# Searching crystals that contain nitrogen for a wanted effective electron mass

In this exercise, the effective electron mass of 14 crystals that contain nitrogen is calculated one at a time with r2SCAN in GPAW 26.7.0 until one comes within 0.02 mₑ of 0.32 mₑ. The crystal structures were relaxed beforehand with PBEsol, a different method from the one used for these values.

Earlier calculations give the minimum direct gap of each candidate, listed in the table below.

```
candidate         minimum direct gap (eV)
ScAl2GaN4 (I-4)                      3.93
Al2GaN3 (Immm)                       3.55
Sc2GaN3 (P-3m1)                      2.45
AlBAsN (P3m1)                        0.80
AlGaPN (Pmc2_1)                      0.67
Si2N2O (Cmc2_1)                      5.61
NaN3 (R-3m)                          4.87
Y3Sc2InN6 (P2/m)                     0.97
InBN2 (P3m1)                         1.09
AlGa2N3 (I-4m2)                      3.08
CsLiSnN2 (P-4m2)                     1.17
CuCNO (R3m)                          2.42
AlN (wurtzite)                       4.91
CuTeCN (R3m)                         1.77
```

The choice is guided by earlier results for crystals that contain nitrogen, where a larger effective electron mass is mostly found together with a larger minimum direct gap.

1. Starting with Si2N2O, the result is 0.46 mₑ.
2. With the value above the target, AlN is chosen for its smaller minimum direct gap of 4.91 eV. It yields 0.31 mₑ.

This crystal matches the target of 0.32 mₑ within the tolerance, so it is the one we were looking for.